To find which of 10 crystals that contain magnesium has a shear modulus within 1.00 GPa of 18.77 GPa, I calculated the candidates in turn with MACE-MPA-0+D3(BJ), using MACE.

From earlier calculations, the mean nearest-neighbour distance of each candidate is already known:

| candidate | structure | mean nearest-neighbour distance (Å) |
|---|---|---|
| MgZnSiGeO6 | Cc | 1.756 |
| MgZn5O6 | R3 | 1.981 |
| MgZnI2Br2 | Pmm2 | 2.553 |
| MgSn5O6 | Pmm2 | 2.150 |
| MgCdCl4 | C2/m | 2.538 |
| Mg2Zn3HgS6 | P3m1 | 2.372 |
| CaMg7Si4 | P-43m | 2.726 |
| MgGa2In2CdO8 | Pm | 2.019 |
| MgIn4CdO8 | F-43m | 2.139 |
| MgZnSe2 | P3m1 | 2.494 |

From what we already know about crystals that contain magnesium, a lower shear modulus usually comes with a larger mean nearest-neighbour distance. That guided the next pick.

I started with MgGa2In2CdO8, whose shear modulus came out at 45.40 GPa. That was too high. I tried MgZnI2Br2 next, with a mean nearest-neighbour distance of 2.553 Å, which is larger, and found 8.22 GPa. The last two points, on a straight line, suggest a mean nearest-neighbour distance of about 2.401 Å. Among those left, Mg2Zn3HgS6 is nearest with 2.372 Å. It came out at 21.96 GPa. Joining the last two results with a straight line, I expected the target at a mean nearest-neighbour distance of roughly 2.414 Å. So I took MgZnSe2 (2.494 Å) and got 18.45 GPa. That makes this the crystal I was after, matching 18.77 GPa closely enough.